Objective: the biaxial strain in the (11-20) plane at which Pt2Si3Sn2C3 (P3m1) has a volume per atom of 15.28 Å³, to within 0.04 Å³. Method: rVV10 as implemented in the unnamed code. Calculations are available only at the following settings: -2.4, -1.2, 0, +1.2 and +2.4 %.

The search starts at 0 %, giving 15.49 Å³.

It is known that stretching a crystal usually gives it more volume. As the value so far is too high, the search moves to -1.2 %, which gives 15.29 Å³.

This agrees with the target within the tolerance. The search ends after two runs.